# Which biaxial strain in the (0001) plane gives SiP2O7 (P6_3/m) the required minimum direct gap

The task is to find the biaxial strain in the (0001) plane at which the minimum direct gap of SiP2O7 (P6_3/m) reaches 5.888 eV, within 0.020 eV. WC calculations in SIESTA provide the answer. The structures are relaxed with PBEsol first and then used as they are. We can run calculations only at -2, -1, 0, +1 and +2 %.

Starting at 0 %, the result is 6.066 eV. Too high. Since one point does not fix the direction, a second run at -1 % follows and yields 6.135 eV. The straight line through the two latest runs hits the target at about +2.6 %. We take +2 %, the nearest setting, and obtain 5.882 eV. That result meets the tolerance, and the search ends after three runs.

The table below gives the full sequence of runs, in the order in which we made them.

```
strain (%)  minimum direct gap (eV)
0                             6.066
-1                            6.135
2                             5.882
```